Adjustment of biaxial strain in the (100) plane to reach the required volume per atom of SiO2 (rutile)

Objective: find the biaxial strain in the (100) plane at which the volume per atom of SiO2 (rutile) reaches 7.63 Å³, within 0.01 Å³. Method: non-SCC DFTB calculations in DFTB+. The accessible settings are limited to -2, -1, 0, +1 and +2 %.

Starting at 0 %, the calculation gives 7.48 Å³. Status: too low. Because stretching a crystal usually gives it more volume, the search moves to +2 %, which yields 7.62 Å³. The target of 7.63 Å³ is met within tolerance, and the search stops here.